Searching crystals of space group Imm2 for a target maximum zone-centre phonon frequency without LO shift

Among 11 crystals of space group Imm2, one with a maximum zone-centre phonon frequency without LO shift of 268.82 cm⁻¹ is sought, within 20.00 cm⁻¹. The candidates are calculated one by one with GFN1-xTB in tblite 0.8.0. The table below lists the volume per atom of each candidate. These values come from earlier calculations.

| candidate | volume per atom (Å³) |
|---|---|
| Al4GaAs5 | 22.136 |
| AlB4AsP4 | 13.802 |
| B5P3N2 | 9.325 |
| Al5AsP3N | 19.467 |
| Si7Sn3 | 24.562 |
| GaB3P2N2 | 14.020 |
| Al5SbAs2P2 | 22.150 |
| Si4Ge5Sn | 23.901 |
| Si3Ge5Sn2 | 24.845 |
| Ga3In2As5 | 24.597 |
| Al6GaAs6N | 20.142 |

Earlier results for crystals of space group Imm2 show a trend. Those with a larger volume per atom mostly have a lower maximum zone-centre phonon frequency without LO shift. This trend guides the choice of candidates. The first candidate is Si4Ge5Sn. Its maximum zone-centre phonon frequency without LO shift comes out as 348.17 cm⁻¹. The value is too high. The next crystal, Ga3In2As5, has a larger volume per atom of 24.597 Å³. The result is 256.03 cm⁻¹. This crystal reaches 268.82 cm⁻¹ within the tolerance. The search stops here.